Which of 13 crystals of two elements has a minimum optical phonon frequency of 101.32 cm⁻¹, within 7.00 cm⁻¹? This is answered by calculating the minimum optical phonon frequency of one candidate at a time, with PBEsol in SIESTA.

The following table collects the bulk modulus of the candidates, as found in earlier calculations.

| candidate | structure | bulk modulus (GPa) |
|---|---|---|
| WSe3 | P-1 | 62 |
| FeNi3 | Cu3Au type | 254 |
| AlP | wurtzite | 84 |
| Si5Ge3 | P-43m | 81 |
| GaSb | wurtzite | 50 |
| Zn3O4 | Fd-3m | 167 |
| WO2 | rutile | 320 |
| Y2O3 | P-3m1 | 150 |
| La3Sn | Cu3Au type | 51 |
| Si5Pb | P3m1 | 71 |
| WSi2 | I4/mmm | 229 |
| TiAl3 | I4/mmm | 112 |
| TaMo | Cmmm | 249 |

Earlier results for crystals of two elements show that those with a higher bulk modulus mostly have a higher minimum optical phonon frequency. This guides the choice of candidates. The search begins with Si5Ge3, which gives 92.64 cm⁻¹. That is below the target. The next candidate therefore has a higher bulk modulus: AlP, at 84 GPa, which gives 98.10 cm⁻¹. It matches the target of 101.32 cm⁻¹, so the search ends here.